This section shows how the share of S replaced by O needed for a mean nearest-neighbour distance of 2.10 Å in Zn2AlAgS4 (I-42m) can be found by calculation. We accept a deviation of 0.02 Å and use PBEsol in the unnamed code. In the present case, a calculation can be run at 0, 25, 50, 75 and 100 % only.

At 100 %, the calculated value is 1.89 Å. With the first run at an end of the range and its result too low, the remaining candidates lie on one side. 50 % is run next and gives 2.04 Å. If we draw a straight line through the last two runs, it meets the target at roughly 30 %. We therefore take the nearest available setting, 25 %, and obtain 2.10 Å. At 25 % we obtain 2.10 Å, which is within the tolerance. The search is complete after three runs.

All of the calculations described above are gathered below, listed in the order in which they were made.

| share replaced (%) | mean nearest-neighbour distance (Å) |
|---|---|
| 100 | 1.89 |
| 50 | 2.04 |
| 25 | 2.10 |